## Screening crystals that contain germanium for a target band gap

This search examines 10 crystals that contain germanium for a band gap of 4.46 eV, with a tolerance of 0.20 eV. Each candidate is calculated individually with PBEsol0, using VASP 6.6.1. All structures were first relaxed using PBE, and the present calculations were performed on these relaxed structures.

The candidates are listed below together with their mean atomic mass, which is known beforehand.

```
candidate,structure,mean atomic mass (u)
GeSn4Te4S,R3m,108.99
HfGeSn2O8,P2/m,51.38
Li8GePbO8,Amm2,25.74
Mg2SiGeO6,R3,24.53
HfTi2GeO8,P2/m,39.57
TiGeO4,Cmmm,30.75
Si2GeO6,C2,24.98
Si2GeSnO8,P1,31.29
Si7Ge,P-43m,33.65
Ge2SnO6,C222,40.00
```

For crystals that contain germanium, earlier results indicate that the band gap is mostly smaller where the mean atomic mass is higher. This trend is used to choose the next candidate. The first calculation, for Si2GeO6, gives 7.18 eV. This is too high, so a crystal with a higher mean atomic mass is taken next. The choice is HfGeSn2O8, with a mean atomic mass of 51.38 u, and it gives 3.61 eV. A linear estimate from the last two results places the target near a mean atomic mass of 45.09 u. The nearest remaining candidate is Ge2SnO6, with 40.00 u, which yields 4.96 eV. No untried candidate has a mean atomic mass between 40.00 u and 51.38 u, which is the range indicated by the results so far and by the rule guiding the search. The search is therefore closed after three runs. The closest result was 4.96 eV, for Ge2SnO6.